Among 12 crystals that contain tungsten, a crystal with a maximum zone-centre phonon frequency without LO shift of 689 cm⁻¹ ± 30 cm⁻¹ is sought. Candidates are calculated one after another using UPET at the PET-OMAD-S level.

The table below lists the candidates together with their mean atomic mass, which is available beforehand.

```
candidate	structure	mean atomic mass (u)
NbAl6W	P4/mmm	54.83
RuWSi	half-Heusler	104.33
WMoO6	P4mm	46.97
TaW3	P2/m	183.12
BaWO3	cubic perovskite	73.83
TiWO4	Cmmm	49.28
VWN2	Pmm2	65.70
Ta2W2Si3Ge	Pmm2	110.81
Li4WO4	I4/m	30.62
W4Mo	R-3m	166.26
Pd2W	I4/mmm	132.23
La2WO6	Ccce	61.96
```

Among crystals that contain tungsten, a higher mean atomic mass has mostly been found together with a lower maximum zone-centre phonon frequency without LO shift in earlier results, and the search is guided accordingly.

A first calculation for VWN2 gave a maximum zone-centre phonon frequency without LO shift of 611 cm⁻¹. To bring the value up, the next pick had a lower mean atomic mass. It was NbAl6W, whose mean atomic mass was 54.83 u, and the result was 366 cm⁻¹. Contrary to expectation, NbAl6W gave a result further from the target, so the mean atomic mass cannot serve as the sole guide. Further candidates are considered. Being below the target, the result points to a lower mean atomic mass. For Li4WO4 (mean atomic mass 30.62 u), the calculation gave 824 cm⁻¹. A linear estimate from the last two points places the target near a mean atomic mass of 37.76 u. The closest remaining candidate is WMoO6, at 46.97 u, which yielded 997 cm⁻¹. Against the expected trend, WMoO6 moved the value further from the target. Factors other than the mean atomic mass therefore play a part, and the search goes on. To bring the value down, the search moved to a higher mean atomic mass: TiWO4, with 49.28 u, gave 697 cm⁻¹. This is within the tolerance of the target, so this crystal is the one sought, and the search was ended after five runs.